From 14 crystals that contain fluorine, a crystal is to be identified whose minimum direct gap is 2.74 eV, within 0.30 eV. The minimum direct gap is obtained one candidate at a time from G0W0@PBE calculations in ABINIT 10.8.3. Prior to the calculations, each crystal structure had been relaxed with r2SCAN. Already known for all candidates is the mean atomic mass, listed in the table below.

```
candidate         structure  mean atomic mass (u)
LiF               rock salt                  13.0
RbF               rock salt                  52.2
CsF               rock salt                  76.0
ZnF2                 rutile                  34.5
ZnF2               fluorite                  34.5
NaF               rock salt                  21.0
CdF2               fluorite                  50.1
MgF2               fluorite                  20.8
Y2PF3                  Cmmm                  44.3
CaF2               fluorite                  26.0
Sc3C2F                P-3m1                  29.6
KZnF3      cubic perovskite                  32.3
HgF2               fluorite                  79.5
KF                rock salt                  29.0
```

The choice is guided by earlier results for crystals that contain fluorine: where the mean atomic mass is higher, the minimum direct gap mostly takes a smaller value. For CsF, the first candidate, the calculation gives 8.55 eV. As the value exceeds the target, the next candidate should have a higher mean atomic mass. This is HgF2, at 79.5 u, which gives 2.50 eV. The result matches the target of 2.74 eV within the tolerance, so this crystal is the one looked for, found after two runs.